The question for MnBi2Te4 (single layer) is at which biaxial strain in its plane its mean nearest-neighbour distance reaches 2.996 Å, within 0.002 Å. We are answering it with PBE calculations in GPAW. We can carry out the calculations at 0, +1, +2 and +3 %, and at no other settings.

First up is the run at +3 %, which gives 3.028 Å. So far the result is too high. Since stretching a crystal usually moves its atoms apart, we moved to +1 % next, and that gave 3.007 Å. Drawing a straight line through the last two results puts the target near 0.0 %. We ran the closest available setting, 0 %, and got 2.997 Å. With that inside the tolerance, we can stop. The search used three runs altogether.